## Solving for pressure: the volume per atom of Ga2AsP (R3m)

At which pressure does the volume per atom of Ga2AsP (R3m) reach 20.97 Å³, within 0.03 Å³? PBEsol calculations in VASP 6.6.1 answer this. Runs are possible at 0, 0.5, 1, 1.5 and 2 GPa, and at no other setting.

A first run at 0 GPa returns 21.34 Å³. The current result is too high. We use the fact that pressure lowers the volume per atom and choose 1 GPa as the next setting. This run gives 21.07 Å³. The last two runs, joined by a straight line, reach the target near 1.37 GPa. The run at 1.5 GPa, the nearest setting, returns 20.95 Å³. That is close enough to the target 20.97 Å³, and the search ends. It takes three runs in total.